We sought to identify which of 10 crystals that contain tantalum has a transverse speed of sound of 2.406 km/s, to within 0.060 km/s, by calculating the transverse speed of sound of one candidate at a time with SevenNet-0 in SevenNet. Prior calculations have established the volume per atom of all the candidates, and we summarise them as follows.

```
candidate            volume per atom (Å³)
LuTaO4 (C2/m)                      14.953
HfTaO4 (P2_1/c)                    12.439
YTaO4 (I4_1md)                     13.567
ScTaCo2 (P4/mmm)                   14.906
TaNb3CN3 (P3m1)                    13.663
TaNb5N6 (Imm2)                     11.069
Na3Ta2AgSb2O12 (R3)                12.141
ScTaO4 (C2/m)                      14.036
Ba2TiTaO6 (Fm-3m)                  13.717
TaVN2 (Imm2)                       10.157
```

Earlier data for crystals that contain tantalum suggest that the volume per atom and the transverse speed of sound vary in opposite directions: where the volume per atom is larger, the transverse speed of sound is mostly lower. The choice of candidates followed this pattern.

For the first candidate, Ba2TiTaO6, the calculation gave 3.313 km/s.

Since the value was too high, LuTaO4 was calculated next, its volume per atom of 14.953 Å³ being larger. The result was 2.430 km/s.

This crystal thus satisfies the target of 2.406 km/s and concludes the search.